Tuning the volume per atom of Ga3Sb2As (I-4m2) by biaxial strain in the (001) plane

For Ga3Sb2As (I-4m2), the question was at which biaxial strain in the (001) plane its volume per atom would equal 26.9 Å³, to within 0.1 Å³. Runs with LDA in GPAW were made to answer it. The calculations were restricted to the settings 0, +1.5, +3 and +4.5 %, and no other values were accessible.

The search began at 0 %, which gave 25.8 Å³. The value so far was too low. Since stretching a crystal usually gives it more volume, the next run used +3 %, which gave 26.6 Å³.

Drawing a straight line through the last two results placed the target near +4.1 %. The closest setting available was +4.5 %, and it gave 26.9 Å³. With 26.9 Å³ at +4.5 %, the target was met, after three runs.

All runs described above are listed below in the order in which they were carried out.

```
strain (%)  volume per atom (Å³)
0                           25.8
3                           26.6
4.5                         26.9
```